## Search among crystals of space group C2/m for a set density of states at the Fermi level

Which of these 11 crystals of space group C2/m has a density of states at the Fermi level of 0.51 states/eV per atom, within 0.02 states/eV per atom? We calculate the density of states at the Fermi level one candidate at a time, using PBE in CP2K 2026.2. The search starts from the known mean atomic mass of each crystal, listed here.

| candidate | mean atomic mass (u) |
|---|---|
| AgHgPd2 | 130 |
| Cd4Ni3 | 89 |
| SrZrC4 | 38 |
| CuAgPd2 | 96 |
| ZrHfH4 | 46 |
| Cd4Pd3 | 110 |
| Nb2S5 | 49 |
| Si2C | 23 |
| Cd4Pt3 | 148 |
| Si2Pb | 88 |
| LaZrC4 | 46 |

In earlier results for crystals of space group C2/m, mean atomic mass and density of states at the Fermi level mostly rise together. A higher mean atomic mass points to a higher density of states at the Fermi level. The next candidate is picked on that basis. We start with LaZrC4. Result: 0.27 states/eV per atom. Too low, so we look for a higher mean atomic mass. CuAgPd2 has 96 u. It gives 0.52 states/eV per atom. This crystal fits the target 0.51 states/eV per atom. The search ends here, after two runs.